This report follows a search among 10 crystals of space group P-3m1 that contain silicon. The target is an elastic constant C33 of 71 GPa within 10 GPa, and we calculate each candidate with PET-OMat-S in UPET. Earlier calculations give the formation energy for each candidate, as the table lists.

```
candidate   formation energy (eV/atom)
Co2IrSi6                       -0.4461
Nb2SiN3                        -0.6808
BaCaSi4                        -0.3380
Ni7IrSi4                       -0.4963
Hf5TaSi2C4                     -0.8585
Ti5TaSi2C4                     -0.8474
Zr5TaSi2C4                     -0.8258
Ti3MoSi2                       -0.5607
SrZn2Si2                       -0.0860
Ni2IrSi6                       -0.3930
```

For crystals of space group P-3m1 that contain silicon, earlier results show that the elastic constant C33 mostly falls as the formation energy rises, with a higher formation energy giving a lower elastic constant C33. This steers the search.

Our first calculation, for Hf5TaSi2C4, yields an elastic constant C33 of 341 GPa. To bring the value down, we take BaCaSi4, a crystal with a higher formation energy of -0.3380 eV/atom. The result is 67 GPa. With this result the crystal matches 71 GPa, and the search stops after two runs.